# Setting biaxial strain in the (0001) plane so that Mo2Se3S (P3m1) has the wanted band gap

Question: at which biaxial strain in the (0001) plane does the band gap of Mo2Se3S (P3m1) reach 0.79 eV, within 0.01 eV? Answered with PBEsol calculations in FLEUR. The calculations used structures previously relaxed with r2SCAN+D3(BJ). Calculations can be done at -1, 0, +1 and +2 % only.

Run 1 at 0 % yields 0.76 eV.
Below target. To find the direction, a second run at -1 %: 0.79 eV.
Within tolerance at -1 % (0.79 eV). Total: two runs.